Aim: a crystal among 11 point defects in crystals that contain zirconium with a change in volume per atom of −1.119 %, within 0.100 %. Method: PBE+D3(BJ) in VASP, one candidate at a time. From earlier calculations I already have the distance to the site's neighbours for every candidate:

| candidate | crystal structure | defect | mean distance to neighbours (Å) |
|---|---|---|---|
| ZrHf2TeSe5 | P3m1 | I-doped, cell of 36 atoms | 2.9249 |
| ZrWS4 | P-6m2 | V-doped, cell of 24 atoms | 2.3747 |
| ZrTiS4 | P-3m1 | 25% As, +1% biaxial strain in the (0001) plane | 2.6335 |
| ZrBr3 | P6_3/mcm | 25% Ti | 2.6162 |
| ZrHfTeS3 | P3m1 | V-doped, cell of 24 atoms | 2.4343 |
| ZrTiSn2S8 | P3m1 | In-doped, cell of 36 atoms | 2.6021 |
| ZrTiSe2S2 | P3m1 | 12.5% As, −3% biaxial strain in the (0001) plane | 2.7262 |
| ZrHfTeSeS2 | Pm | Sb-doped, cell of 24 atoms | 2.9157 |
| ZrHf3Se5S3 | P3m1 | Ta-doped, cell of 36 atoms | 2.5522 |
| ZrMoS4 | P-6m2 | 25% As | 2.8763 |
| ZrSe2 | CdI2 type | Sb-doped, cell of 27 atoms | 2.7885 |

Earlier results for point defects in crystals that contain zirconium show that those with a larger distance to the site's neighbours mostly have a larger change in volume per atom. I use this to guide the choice of the next candidate. My first calculation is for I-doped ZrHf2TeSe5. It gives 0.120 %. Too high. The next candidate has a smaller distance to the site's neighbours: ZrTiSe2S2 with 12.5% As (2.7262 Å). The result is −1.066 %. With this crystal the target is met, and I end the search after two runs.